Which of 11 films with (11-20) faces had a surface energy of 2.1 J/m², to within 0.1 J/m², was determined by calculating one candidate at a time with PBEsol in Quantum ESPRESSO. The mean nearest-neighbour distance of each candidate was known from earlier calculations and is listed in the table below.

```
candidate           crystal structure    film  mean nearest-neighbour distance (Å)
CoNiSi4(11-20)                   R-3m   5.7 Å                               2.2892
MgCd4Te2Se3(11-20)                R3m   8.8 Å                               2.6198
Y2ScAlO6(11-20)                   R-3   8.2 Å                               1.9654
Hg3Te2S(11-20)                   P3m1   6.7 Å                               2.6433
Pb2TeS(11-20)                    R-3m   8.7 Å                               2.8161
Na2LiSbO4(11-20)                P-6m2   9.0 Å                               1.9930
Al2O3(11-20)                     R-3c   7.2 Å                               1.8234
Sc2O3(11-20)                      R3m   5.1 Å                               1.9687
IrRu(11-20)                      R-3m   5.4 Å                               2.5341
K4NiPt(11-20)                    R-3m  10.7 Å                               3.1549
GaInSbN(11-20)                   P3m1   7.7 Å                               2.1329
```

Among films with (11-20) faces, a larger mean nearest-neighbour distance had mostly gone with a lower surface energy in earlier results, and the candidates were chosen accordingly.

Calculation began with CoNiSi4(11-20), whose surface energy came out at 1.9 J/m². Since the value was below the target, the search moved to a smaller mean nearest-neighbour distance with GaInSbN(11-20), at 2.1329 Å, which gave 0.2 J/m². The result for GaInSbN(11-20) moved away from the target, against the rule of thumb, so the mean nearest-neighbour distance was not all that counted. The search went on. A result that low called for a smaller mean nearest-neighbour distance. The next candidate, Al2O3(11-20), with a mean nearest-neighbour distance of 1.8234 Å, gave 2.1 J/m². With this result, the crystal that had been sought was found after three runs.